Calculations with EAM in LAMMPS are made one candidate at a time, to find which of 13 crystals that contain cobalt has a Young's modulus of 163 GPa, within 3 GPa. For every candidate, the mean nearest-neighbour distance is known from previous calculations:

| candidate | structure | mean nearest-neighbour distance (Å) |
|---|---|---|
| FeCo2Pt | C2/m | 2.519 |
| Fe7Co5NiPt | Amm2 | 2.448 |
| Fe8Co4NiPd3 | Pmm2 | 2.531 |
| Co10NiPd5 | Pm | 2.533 |
| Fe3Co7 | Amm2 | 2.506 |
| CoNiPt2 | Cmmm | 2.603 |
| Al3CoNi2 | P2/m | 2.447 |
| Fe2Co6Ni6PdPt | I4mm | 2.501 |
| Co3Ni2Pd2 | R3m | 2.543 |
| AlCo3 | Cu3Au type | 2.402 |
| Fe5Co2Ni3 | P2/m | 2.511 |
| CoNiPdPt | Cmmm | 2.550 |
| Co2Ni8PdPt | Pm | 2.473 |

Previous results offer a hint for crystals that contain cobalt: where the mean nearest-neighbour distance is larger, the Young's modulus is mostly lower. Starting with AlCo3, the calculation gives 389 GPa. Above the target, then. Next in line is CoNiPdPt, chosen for its larger mean nearest-neighbour distance of 2.550 Å, and it gives 149 GPa. Joining the last two results with a straight line points to a mean nearest-neighbour distance of roughly 2.541 Å. That makes Co3Ni2Pd2, with 2.543 Å, the next choice. It returns 150 GPa. To bring the value up, a crystal with a smaller mean nearest-neighbour distance is chosen: Co10NiPd5, at 2.533 Å. It gives 141 GPa. The result for Co10NiPd5 moved away from the target, against the rule of thumb, so mean nearest-neighbour distance is not all that counts. The search goes on. To bring the value up, a crystal with a smaller mean nearest-neighbour distance is chosen: FeCo2Pt, at 2.519 Å. It gives 136 GPa. With FeCo2Pt, the value drifts away from the target despite the rule of thumb. So mean nearest-neighbour distance is only part of the picture, and the search carries on. Since the value is below the target, Fe2Co6Ni6PdPt follows, its mean nearest-neighbour distance of 2.501 Å being smaller. It returns 164 GPa. That matches the target of 163 GPa, so this crystal is the one sought.